This section looks for the biaxial strain in the (110) plane at which the in-plane stress of TiCo2Ir (P4/mmm) is 5.26 GPa, within 0.50 GPa. All runs use r2SCAN in GPAW 26.7.0. The accessible settings are limited to -1, -0.5, +0.5 and +1 %, and no intermediate values can be run.

The first run, at −1 %, gives −5.55 GPa.

At this stage the value is too low. Given that more stretching needs more tensile stress, +0.5 % is the setting to try next, and it gives 2.66 GPa.

Drawing a straight line through the last two results points to about +0.98 %. At +1 %, the nearest setting available, the result is 5.19 GPa.

This is within the tolerance of the target, and the search ends.